We look for the biaxial strain in the (010) plane that brings the volume per atom of WMo3S8 (Pmm2) to 18.298 Å³ (tolerance 0.080 Å³), calculating with MACE-MPA-0+D3(BJ) in MACE 0.3.16. Only a fixed set of settings can be run here: -3, -1.5, 0, +1.5 and +3 %.

The first run, at 0 %, gives 17.863 Å³. So far the result is too low. We know that stretching a crystal usually gives it more volume. That points to +3 %, which gives 18.685 Å³. Drawing a straight line through the last two results gives roughly +1.6 %. The nearest setting we can use is +1.5 %, and it gives 18.277 Å³. That is within the tolerance, so the search stops here.